We want the volume per atom of Al8Sb4As3P (C2) to come to 25.831 Å³, give or take 0.010 Å³, and we look for the strain along [010] under uniaxial stress that does this. Each run is a MACE-MPA-0 calculation in MACE. We can only run the calculation at the following settings: -1.5, -0.75, 0, +0.75 and +1.5 %.

The first run, at +1.5 %, gives 25.940 Å³. So far the result is too high. We know that stretching a crystal usually gives it more volume, and this tells us which side to move to. The next setting is +0.75 %, and it gives 25.888 Å³.

From the last two runs, a straight line suggests −0.07 %. We take the nearest available setting, 0 %, and obtain 25.836 Å³. That is within the tolerance, and the search ends here.

The table below lists every run described above, in the order in which it was made.

```json
[
  {"strain (%)": 1.5, "volume per atom (Å³)": 25.940},
  {"strain (%)": 0.75, "volume per atom (Å³)": 25.888},
  {"strain (%)": 0, "volume per atom (Å³)": 25.836}
]
```